H2C11OF4 (P-1): the pressure needed for a target minimum direct gap

Target: a minimum direct gap of 1.827 eV, within 0.020 eV, for H2C11OF4 (P-1). Setting varied: pressure. Method: PBEsol+D3(BJ) in Quantum ESPRESSO. All calculations use structures previously relaxed with r2SCAN+D3(BJ). The accessible settings are limited to 0, 2, 4 and 6 GPa.

The first run, at 6 GPa, gives 1.601 eV. An extreme setting was tried first and returned a value below the target. The search continues on the one side left, with 4 GPa, which gives 1.695 eV. A straight line through the last two runs reaches the target at about 1.2 GPa. The nearest available setting, 2 GPa, gives 1.815 eV. The value falls within the tolerance, and no further runs are needed.

The table gives every run from this text, in order of execution.

```
pressure (GPa)	minimum direct gap (eV)
6	1.601
4	1.695
2	1.815
```